Protocol: setting the minimum direct gap of WSiO5 (I4mm) through the pressure

We look for the pressure that brings the minimum direct gap of WSiO5 (I4mm) to 1.81 eV within 0.01 eV, calculating with PBE in VASP 6.6.1. Within this protocol, a run can be made at each of 0, 1.5, 3 and 6 GPa, and at no setting outside this list.

The first run, at 0 GPa, gives 1.72 eV. The starting setting was the most extreme one available, and the value it produced was too low. It follows that the answer must lie among the settings on one side only. The next step therefore takes 1.5 GPa, with the result 1.74 eV. A straight line through the last two runs reaches the target at about 6.8 GPa. The nearest available setting is 6 GPa, which gives 1.81 eV. With this the target of 1.81 eV is met within the tolerance, and the search is complete.